**Screening of films with (10-10) faces for a target surface energy**

The question addressed is which of 16 films with (10-10) faces has a surface energy of 1.0 J/m², within 0.1 J/m². The surface energy is calculated one candidate at a time with PET-OMat-S in UPET 0.3.1. The mean nearest-neighbour distance of each candidate, as known from earlier calculations, is listed in the following table.

| candidate | crystal structure | film | mean nearest-neighbour distance (Å) |
|---|---|---|---|
| TiTaC2(10-10) | R-3m | 4.5 Å | 2.0398 |
| NiCuTe2(10-10) | P-3m1 | 10.8 Å | 2.6066 |
| AlN(10-10) | wurtzite | 5.4 Å | 1.8004 |
| ZrTi2N3(10-10) | P-3m1 | 8.0 Å | 2.0339 |
| Ti3Sn(10-10) | P6_3/mmc | 10.1 Å | 2.8096 |
| ZrMn2(10-10) | P6_3/mmc | 12.6 Å | 2.5646 |
| Ti4Al2CN(10-10) | P-3m1 | 10.4 Å | 2.2453 |
| Ta2AlC(10-10) | P6_3/mmc | 8.0 Å | 2.2872 |
| ZnNiTe2(10-10) | P-3m1 | 11.0 Å | 2.6591 |
| RbMnBr3(10-10) | P6_3/mmc | 6.6 Å | 2.8536 |
| ZnS(10-10) | P6_3mc | 7.8 Å | 2.2385 |
| ZrTi2(10-10) | P6/mmm | 4.0 Å | 2.6938 |
| HfTiC2(10-10) | R-3m | 3.7 Å | 2.0911 |
| Ta2VC3(10-10) | P-3m1 | 10.8 Å | 2.0745 |
| Co2PtSi6(10-10) | P-3m1 | 9.9 Å | 2.3082 |
| CaNi2Si(10-10) | P6_3/mmc | 6.8 Å | 2.4430 |

The selection is guided by a trend seen in earlier results for films with (10-10) faces: where the mean nearest-neighbour distance is larger, the surface energy is mostly lower.

A first calculation was made for Ti4Al2CN(10-10), giving 2.4 J/m².

That is too high, so the next candidate should have a larger mean nearest-neighbour distance: ZnNiTe2(10-10), with a mean nearest-neighbour distance of 2.6591 Å. It gives 0.2 J/m².

From a straight line through the last two points, the target is expected at a mean nearest-neighbour distance of about 2.5086 Å. The run was made for ZrMn2(10-10), whose mean nearest-neighbour distance of 2.5646 Å is closest, giving 2.1 J/m².

A straight line through the last two results puts the target at a mean nearest-neighbour distance of about 2.6193 Å. Of the remaining candidates, NiCuTe2(10-10) comes nearest (2.6066 Å), and it gave 0.4 J/m².

At this stage the search is considered complete, with no crystal found. The results so far, read together with the search rule, point to a mean nearest-neighbour distance between 2.5646 Å and 2.6066 Å. No untried candidate is located in that range. Of all the results, the one for NiCuTe2(10-10) came closest, at 0.4 J/m². The total effort amounted to four runs.